The biaxial strain in the (001) plane is to be found at which Hf2CN (P4/mmm) has a maximum zone-centre phonon frequency without LO shift of 599.5 cm⁻¹, within 3.0 cm⁻¹. Calculations are done with PBE in SIESTA. Only the settings -2.4, -1.6, -0.8 and 0 % can be used for runs.

At 0 %, the first result is 538.0 cm⁻¹.
The result from the first run, made at one end of the settings, is too low. The search is thus confined to one side, and -0.8 % follows. The value obtained is 548.6 cm⁻¹.
Not far enough yet. Continuing in the same direction, the run at -1.6 % gives 574.4 cm⁻¹.
A linear estimate from the last two runs puts the target near -2.38 %. The closest setting available is -2.4 %, which gives 597.7 cm⁻¹.
The target is reached within the tolerance, and the search is stopped.